Goal: among 8 crystals of space group P-3m1, find one whose bulk modulus is 45 GPa, allowing 6 GPa either way. We run PET-OMat-S in UPET for one candidate at a time. For each candidate, the mean nearest-neighbour distance is already known from earlier calculations:

| candidate | mean nearest-neighbour distance (Å) |
|---|---|
| Cs2MnCoI6 | 3.090 |
| NiPd | 2.531 |
| BaSi2 | 2.741 |
| BaSrIn4P4 | 2.767 |
| FeCoSi | 2.386 |
| Sc2GaN3 | 2.211 |
| Al6Ni2Ru | 2.462 |
| Ge3C | 2.122 |

The choice is guided by a trend seen in earlier results for crystals of space group P-3m1: the ones with a larger mean nearest-neighbour distance mostly have a lower bulk modulus.

We start with Al6Ni2Ru, which gives 113 GPa.

The result is above the target, so we move to a larger mean nearest-neighbour distance and try BaSi2, at 2.741 Å. It gives 49 GPa.

This is close enough to the target of 45 GPa, so the search ends with this crystal after two runs.